Screening crystals that contain silicon for a prescribed band gap

Calculations with PBE in Quantum ESPRESSO are used to search 9 crystals that contain silicon for one with a band gap of 4.68 eV, within 0.20 eV. Only one candidate is calculated at a time. The geometries were taken from an earlier relaxation carried out with PBEsol.

The mean atomic mass of each candidate is already known and is listed below.

| candidate | structure | mean atomic mass (u) |
|---|---|---|
| ZrSiO4 | I4_1/amd | 31 |
| TiWSi2 | Pm | 72 |
| Y2Si2O7 | P2_1/m | 31 |
| Si5Ge3 | Cm | 45 |
| Ni2PdPtRu2Si3 | Amm2 | 78 |
| CdSiO3 | R32 | 38 |
| Zr2Hf2Si3GeO16 | P-4m2 | 40 |
| Ni2PtRuSi4 | Pm | 66 |
| Co3Ni5Si2Ge2 | P3m1 | 56 |

Earlier results for crystals that contain silicon show that those with a higher mean atomic mass mostly have a smaller band gap. This is used to guide the choice of the next candidate.

For TiWSi2, taken first, the band gap comes out as 0.00 eV. The value lies below the target. A candidate with a lower mean atomic mass is therefore needed, and CdSiO3, with 38 u, is calculated, giving 1.78 eV. This is too low, so a crystal with a lower mean atomic mass is taken next: ZrSiO4, whose mean atomic mass is 31 u. It gives 4.76 eV. Since the target of 4.68 eV is met within the tolerance, this crystal is taken as the answer.